**Maximum zone-centre phonon frequency without LO shift screening across crystals of space group P3m1**

Question: which of 11 crystals of space group P3m1 has a maximum zone-centre phonon frequency without LO shift of 857.9 cm⁻¹, within 20.0 cm⁻¹? Maximum zone-centre phonon frequency without LO shift was calculated one candidate at a time with PBEsol in Quantum ESPRESSO.

The bulk modulus of each candidate is known from earlier calculations:

| candidate | bulk modulus (GPa) |
|---|---|
| MgCd2AsP | 63.1 |
| AlCuAg | 123.0 |
| ZnBeHgTe3 | 49.4 |
| ZnBeTe2 | 55.2 |
| Zn3BeS4 | 82.4 |
| YAlN2 | 138.2 |
| Al2SbAs | 60.9 |
| AlGaBiP | 57.2 |
| GaBPN | 167.7 |
| ScGa2InO6 | 179.1 |
| ScAlGaN3 | 233.2 |

In crystals of space group P3m1, the bulk modulus and maximum zone-centre phonon frequency without LO shift have mostly moved together in earlier results: a higher bulk modulus, a higher maximum zone-centre phonon frequency without LO shift. That is used to pick the next candidate. Starting with Zn3BeS4, the maximum zone-centre phonon frequency without LO shift comes out as 583.5 cm⁻¹. Too low. Moving to a higher bulk modulus, I ran GaBPN (bulk modulus 167.7 GPa) and got 885.1 cm⁻¹. The result is too high. YAlN2, whose bulk modulus is 138.2 GPa and so lower, gives 706.5 cm⁻¹. Result after three runs: no hit. Based on the values so far and the search rule, the crystal being sought should have a bulk modulus between 138.2 GPa and 167.7 GPa, but none of the untried candidates falls in that range. Closest was GaBPN at 885.1 cm⁻¹.